Runs with PBE in the unnamed plane-wave code are used to find a crystal with a defect formation energy of 13.1 eV, within 0.1 eV. There are 9 point defects in crystals that contain lithium to choose from, and they are calculated one at a time. The table shows the outward shift of the neighbours for each candidate. These values were obtained in earlier calculations.

| candidate | crystal structure | defect | mean outward shift of neighbours (Å) |
|---|---|---|---|
| Ba3LiRu2O9 | P6_3/mmc | O vacancy (6-fold site), cell of 29 atoms | 0.0 |
| Li2ZnSeO | P4/mmm | Se-on-Zn antisite, cell of 40 atoms | 0.0 |
| LiInSnO4 | Pmc2_1 | Li vacancy, cell of 27 atoms | 0.1 |
| Li2Mg | Cmcm | Li-on-Mg antisite, cell of 36 atoms | 0.0 |
| LiNbO3 | R3c | Li vacancy, cell of 39 atoms | 0.1 |
| Li3N | P6/mmm | Li vacancy (2-fold site), +1% biaxial strain in the (0001) plane, cell of 31 atoms | 0.1 |
| LiSbSe2 | P2_1/m | Se vacancy (1-fold site), cell of 31 atoms | -0.3 |
| LiIn2CuSe4 | I-4 | Cu-on-In antisite (site 2 of 2), cell of 32 atoms | -0.2 |
| Li2ZrTeO6 | R3 | Te vacancy, cell of 39 atoms | 0.4 |

The choice of candidates is guided by earlier results. For point defects in crystals that contain lithium, those with a larger outward shift of the neighbours mostly have a higher defect formation energy. The first candidate is the O vacancy in Ba3LiRu2O9. Its defect formation energy comes out as 2.2 eV. Too low a value calls for a larger outward shift of the neighbours. The next candidate is the Te vacancy in Li2ZrTeO6, at 0.4 Å. The result is 13.1 eV. The result matches the target of 13.1 eV within the tolerance. The search ends with this crystal.